The problem is to find which of 13 crystals of space group Immm has a density of 5.23 g/cm³, within 0.30 g/cm³. The density is calculated with PBE in the unnamed code, for one candidate at a time.

The known values of the mean atomic mass for the candidates are given in the following table.

```
candidate,mean atomic mass (u)
Zr2HfO6,51
Sc2InN3,41
Sc2AlN3,26
Ta3W2C5,97
ZrHf2C3,81
Mg3Cd2O5,38
WMo3Si8,58
AlInCu2F8,35
Sc2GaN3,34
ZrHf2Si4SnO16,39
V3WSi8,47
Ti2GeSnO8,35
Mn2WB4,48
```

The choice is guided by a tendency seen in earlier results for crystals of space group Immm: a higher mean atomic mass mostly goes with a higher density.

Starting with V3WSi8, we obtain 5.94 g/cm³.

The value lies above the target, which points to a crystal with a lower mean atomic mass. For ZrHf2Si4SnO16, with 39 u, the result is 6.22 g/cm³.

The rule of thumb fails for ZrHf2Si4SnO16, whose result lies further from the target. Other factors besides the mean atomic mass must play a part. We continue the search. Since the value is too high, the next candidate should have a lower mean atomic mass. We choose Sc2GaN3 (34 u), which gives 5.08 g/cm³.

This meets the requirement, and the search is complete after three runs.